For TaNbN2 (Imm2), runs with r2SCAN in VASP were used to locate the biaxial strain in the (001) plane that gives a mean nearest-neighbour distance of 2.2348 Å ± 0.0005 Å. Calculations are available only at the following settings: 0, +0.8, +1.6 and +2.4 %.

Starting at 0 %, the value obtained is 2.2271 Å. As stretching a crystal usually moves its atoms apart, and the value obtained so far was too low, the search continued with +0.8 %. The result was 2.2315 Å. On a straight line through the last two results, the target lies at approximately +1.40 %. At +1.6 %, the closest available setting, the value is 2.2339 Å. The change was in the correct direction but too small, so the search continues to +2.4 %, which gives 2.2362 Å. No setting meets the tolerance. The target of 2.2348 Å lies between the results for the neighbouring settings +1.6 % and +2.4 %, but neither is close enough. The closer of the two is +1.6 %, with 2.2339 Å. A straight line between the two results reaches the target at about +1.91 %.